Search for the biaxial strain in the (11-20) plane that sets the mean nearest-neighbour distance of InN (wurtzite)

The aim is to find the biaxial strain in the (11-20) plane at which InN (wurtzite) has a mean nearest-neighbour distance of 2.191 Å, within 0.001 Å. The mean nearest-neighbour distance is calculated with PBE in CP2K. Calculations are available only at -2.25, -1.5, -0.75 and 0 %.

The search begins at 0 %, with a result of 2.193 Å. Given that stretching a crystal usually moves its atoms apart and that the present value is too high, the next run uses -1.5 %. Its result is 2.180 Å.

The target lies between the results at -1.5 % and 0 %, so the next run is at -0.75 %, between the two. It gives 2.187 Å. None of the available settings gives a result within the tolerance. The target 2.191 Å lies between the results of the neighbours -0.75 % and 0 %. The closer one is 0 %, at 2.193 Å. A linear estimate places the target at about -0.25 %.